We look among 12 crystals of space group R3m for one whose minimum direct gap is 2.02 eV, to within 0.20 eV. Each candidate is calculated separately with HSE06 in VASP 6.6.1. The geometries come from an earlier relaxation with r2SCAN, not from the method used for the values. The mean atomic mass of every candidate is already known:

\begin{tabular}{lr}
\hline
candidate & mean atomic mass (u) \\
\hline
SrAsH & 54.5 \\
B2SbP & 43.6 \\
AlSiP & 28.7 \\
NaCNO & 16.3 \\
GaBAsP & 46.6 \\
Ga4InSb5 & 100.3 \\
TlSiP & 87.8 \\
RbIO3 & 52.1 \\
AlGaSbAs & 73.3 \\
Al5B2N7 & 18.2 \\
AlGaB2N4 & 21.8 \\
Al2In3P5 & 55.3 \\
\hline
\end{tabular}

Earlier results on crystals of space group R3m link the two properties. Where the mean atomic mass is higher, the minimum direct gap is mostly smaller, and this guides which candidate to try. We start with TlSiP, which gives 0.41 eV. Too low, so we go to a lower mean atomic mass: Al2In3P5 (55.3 u), which gives 2.05 eV. So this is the crystal we were looking for.